Finding the pressure that gives GaInTeSe2 (R3m) a chosen mean nearest-neighbour distance

Using GPAW 26.7.0 with PBE+D3(BJ), runs at several values of the pressure are made until the mean nearest-neighbour distance of GaInTeSe2 (R3m) is within 0.0010 Å of 2.7121 Å. Runs are available only at the following settings: 0, 1, 2 and 3 GPa.

The search starts at 0 GPa, which gives 2.7209 Å. At this point the value is too high. We know that pressure usually brings the atoms closer together. Following that, the next choice is 1 GPa, and the result is 2.7120 Å. This meets the target: 1 GPa, with 2.7120 Å.